Which of 11 films with (11-20) faces has an ionisation energy of 5.07 eV, within 0.07 eV? The ionisation energy is calculated with WC in SIESTA, one candidate at a time. The crystal structures were relaxed beforehand with PBEsol.

The table below gives the band gap of every candidate, taken from earlier calculations.

```
candidate        crystal structure    film  band gap (eV)
LiTaO3(11-20)                  R3c   5.1 Å           3.84
Pb2SeS(11-20)                 R-3m   4.2 Å           1.66
Al4C3(11-20)                  R-3m   8.3 Å           0.93
LiNbO3(11-20)                  R3c   7.7 Å           2.80
Mg2Zn3S5(11-20)                R3m   3.9 Å           3.50
Tl3AsSe3(11-20)                R3m  14.7 Å           0.87
Sc3InN4(11-20)                R-3m   8.0 Å           0.46
GaAlAs2(11-20)                P3m1  10.0 Å           1.32
Ga5As4P(11-20)                 R3m   4.0 Å           1.65
Al2SbP(11-20)                 P3m1   4.1 Å           1.67
AlGa2P2N(11-20)               P3m1   3.6 Å           2.16
```

Earlier results for films with (11-20) faces show that those with a larger band gap mostly have a higher ionisation energy. This guides the choice of the next candidate.

The search starts with Mg2Zn3S5(11-20), which gives 6.40 eV.

Too high. The search moves to a smaller band gap and takes AlGa2P2N(11-20) (2.16 eV). Its result is 5.69 eV.

By a linear estimate from the last two results, the target lies near a band gap of 0.99 eV. The closest candidate left is Al4C3(11-20) (0.93 eV). It gives 4.72 eV.

A straight line through the last two results reaches the target at a band gap near 1.37 eV. Next is GaAlAs2(11-20), closest at 1.32 eV, which gives 5.20 eV.

No match was found. Judging by the results so far and the rule behind the search, the band gap of the wanted crystal should lie between 0.93 eV and 1.32 eV. No candidate left to try has a band gap in that interval. The closest was GaAlAs2(11-20), at 5.20 eV.